Using PBEsol in VASP, we look for the share of Ga replaced by Al at which GaSb (zinc blende) has an entropy at 298 K of 37.5 J/(K·mol of atoms), give or take 0.3 J/(K·mol of atoms). Calculations are only available at the following settings: 0, 25, 50, 75 and 100 %.

We start at 0 %, which gives 38.7 J/(K·mol of atoms). A first run at the outermost setting gave a value that was too high. The only way to go from there is toward the other end, so we tried 25 % next and got 37.3 J/(K·mol of atoms).

This is close enough to the target of 37.5 J/(K·mol of atoms), and the search ends after two runs. If we interpolate between the runs, the value of exactly 37.5 J/(K·mol of atoms) lies at about 21.4 %.